The aim is to find the biaxial strain in the (11-20) plane that gives Mg2TeS (P3m1) a volume per atom of 27.7 Å³, within 0.1 Å³. This is worked out with a series of calculations using PBE in Quantum ESPRESSO 7.5. Only -2.4, -1.2, 0, +1.2 and +2.4 % are available as settings for the runs.

The search opens at 0 %, with a result of 28.3 Å³. With the current value too high, we can use a simple physical fact. Stretching a crystal usually gives it more volume. Following this, the search moves to −1.2 % and obtains 28.0 Å³. The last two runs, joined by a straight line, reach the target at roughly −2.4 %. So the next run is at −2.4 %, the nearest setting available, giving 27.7 Å³. This is close enough to the target of 27.7 Å³, and the search stops.

The following table gathers the runs from start to finish, in the order they were made.

| strain (%) | volume per atom (Å³) |
|---|---|
| 0 | 28.3 |
| −1.2 | 28.0 |
| −2.4 | 27.7 |